# A search over the strain along [0001] under uniaxial stress for a given volume per atom of BaBiO3 (R-3)

For BaBiO3 (R-3), the question was which strain along [0001] under uniaxial stress would bring the volume per atom to 16.47 Å³, within 0.01 Å³. Runs with PBEsol in SIESTA were made to settle it. The available settings were -3, -2, -1 and 0 %, and no calculations were made between or beyond them.

The first run, at 0 %, gave 16.71 Å³. Given a value that was too high, and given that stretching a crystal usually gives it more volume, the search moved to -1 %. The calculation returned 16.63 Å³.

From the last two runs, a linear estimate put the target at about -3.0 %. The nearest setting we could use was -3 %. It gave 16.48 Å³. This was within the tolerance of the target, and the search ended after three runs.